Finding the pressure at which AlGaIn2N4 (P3m1) reaches a wanted mean nearest-neighbour distance

Using ABINIT 10.8.3 with PBE, we search for the pressure at which the mean nearest-neighbour distance of AlGaIn2N4 (P3m1) equals 1.958 Å, allowing 0.002 Å. Runs can be performed at 0, 3, 6, 9 and 12 GPa, but not at any intermediate setting.

Starting at 3 GPa, we obtain 1.981 Å.

Because pressure usually brings the atoms closer together, a value that is too high points toward 9 GPa. That run gives 1.959 Å. This is within the tolerance, so the search ends here after two runs.